The aim of this part of the work was to locate the share of Se replaced by Te for which the lattice parameter a of MoSe2 (single layer) equals 3.455 Å within a tolerance of 0.010 Å. The calculations were carried out with r2SCAN in the unnamed plane-wave code. Since runs are possible only at 0, 12.5, 62.5, 87.5 and 100 %, the answer is restricted to these values.

We began at 100 %, where the calculation yields 3.561 Å. With the first run at the edge of the range giving too high a value, the search could continue in one direction only, and the run at 87.5 % then gave 3.529 Å. Drawing a straight line through the last two points suggests that the target is reached at roughly 59 %. At the nearest available setting, 62.5 %, the calculation yields 3.461 Å. This value lies within the tolerance, so the search was complete after three runs.

The runs described above are summarized in the following table in the sequence in which they were made.

```
share replaced (%)  a (Å)
100                 3.561
87.5                3.529
62.5                3.461
```